The aim is to find, among 13 crystals of space group C222_1, a crystal with a volume per atom of 38.9 Å³, to within 1.0 Å³. Each candidate is calculated in turn with PBE in VASP 6.6.1. For guidance, here is the mean atomic mass of each candidate, known beforehand.

| candidate | mean atomic mass (u) |
|---|---|
| Rb4NiBi2 | 116.9 |
| K4NiBi2 | 90.4 |
| SiO2 | 20.0 |
| AlGa2In2N5 | 46.6 |
| Na3MnInTl | 73.9 |
| AlGa2AsPN | 47.7 |
| TiTaSiC3 | 48.8 |
| GePb3C2 | 119.7 |
| AlGaBN3 | 24.9 |
| Ga3Sb2P | 80.6 |
| GeO2 | 34.9 |
| SiPbO4 | 49.9 |
| AlGaBAs3 | 55.4 |

I rely on a trend from earlier results for crystals of space group C222_1: those whose mean atomic mass is higher mostly have a volume per atom that is larger.

The first candidate is AlGa2In2N5, and its volume per atom comes out as 13.1 Å³. Since the value falls short, I move to a higher mean atomic mass and choose Rb4NiBi2 (116.9 u). The result is 44.7 Å³. The result is above the target. Next is K4NiBi2, whose mean atomic mass is lower at 90.4 u. It gives 39.6 Å³. That puts it within the tolerance of the target, so this is the crystal sought, found after three runs.